**Screening of crystals of space group Cm that contain nitrogen with respect to Young's modulus**

For a set of 10 crystals of space group Cm that contain nitrogen, a candidate with a Young's modulus of 213 GPa, within 6 GPa, was sought. The calculations were performed with SevenNet 0.13.0 and SevenNet-0, one candidate at a time. Below, the formation energy known from earlier calculations is tabulated for each of the candidates.

```
candidate      formation energy (eV/atom)
ZnIn4SiN6                           −0.19
YAl2Ga2InN6                         −0.75
HfTa2Nb3N6                          −1.16
ZnIn4SnN6                            0.04
TiMoCN                              −0.55
AlGa2In3N6                          −0.31
Sc3Al2InN6                          −1.28
YScIn2N4                            −0.80
Al3GaIn2N6                          −0.74
CuAg2SeC3S2N3                        0.18
```

Among crystals of space group Cm that contain nitrogen, a higher formation energy has been found in earlier results to go mostly with a lower Young's modulus, and the selection was guided accordingly.

The search was started with ZnIn4SiN6, giving 147 GPa. The result lay below the target. Accordingly, a candidate with a lower formation energy was selected, namely Al3GaIn2N6 (−0.74 eV/atom), which gave 217 GPa. With this value, the crystal sought was found, and no further candidates were examined.